## Screening crystals of space group P3m1 for a set value of minimum optical phonon frequency

Which of 8 crystals of space group P3m1 has a minimum optical phonon frequency of 74.6 cm⁻¹, within 4.0 cm⁻¹? The minimum optical phonon frequency is calculated with PET-OMat-S in UPET, one candidate at a time.

Earlier calculations provide the following bulk modulus for the candidates.

```
candidate     bulk modulus (GPa)
AlIn7Sb5P3                 42.65
Al2Ga3In3As8               55.38
AgPd2Sn2                   96.36
TiMoSi                    137.67
ZrVN2                     231.16
YScInN3                   162.16
Ga3CoCu                   110.51
MoSi3C4                   204.87
```

In earlier results for crystals of space group P3m1, the bulk modulus and the minimum optical phonon frequency mostly rise together: a higher bulk modulus comes with a higher minimum optical phonon frequency. The search uses this.

Al2Ga3In3As8 is calculated first and gives a minimum optical phonon frequency of 25.7 cm⁻¹. This is too low, so a crystal with a higher bulk modulus is next: Ga3CoCu, with 110.51 GPa. It gives 117.1 cm⁻¹. By a linear estimate from the last two results, the target corresponds to a bulk modulus near 84.88 GPa. AgPd2Sn2, with 96.36 GPa, is the closest remaining candidate and gives 73.7 cm⁻¹. AgPd2Sn2 gives 73.7 cm⁻¹ and satisfies the requirement. In total, three runs were made.